Here we search 8 crystals of space group P3m1 that contain nitrogen for a density of states near the Fermi level of 0.28 states/eV per atom within 0.01 states/eV per atom. We run PBE+D3(BJ) calculations in Quantum ESPRESSO 7.5, one candidate after the other.

Before starting, it helps to look at what is already known. The mean nearest-neighbour distance of each candidate has been calculated before and is given below.

\begin{tabular}{lr}
\hline
candidate & mean nearest-neighbour distance (Å) \\
\hline
Ga2B2PN3 & 1.89 \\
InPN2 & 1.81 \\
AlB3PN3 & 1.68 \\
AlB3SbN3 & 1.76 \\
GaB3P2N2 & 1.85 \\
Al2B2SbN3 & 1.79 \\
In2B2PN3 & 2.00 \\
AlB3AsN3 & 1.70 \\
\hline
\end{tabular}

For crystals of space group P3m1 that contain nitrogen, earlier results give a useful rule: the mean nearest-neighbour distance and the density of states near the Fermi level mostly rise together, so a larger mean nearest-neighbour distance points to a higher density of states near the Fermi level. We let this guide the search.

For InPN2, our first candidate, the calculation gives 0.22 states/eV per atom. Too low. We therefore choose Ga2B2PN3, with a larger mean nearest-neighbour distance of 1.89 Å, and obtain 0.23 states/eV per atom. To bring the result up, we pick a crystal with a larger mean nearest-neighbour distance, namely In2B2PN3 at 2.00 Å. The calculation gives 0.28 states/eV per atom. That is within the tolerance, so this crystal is the one we wanted.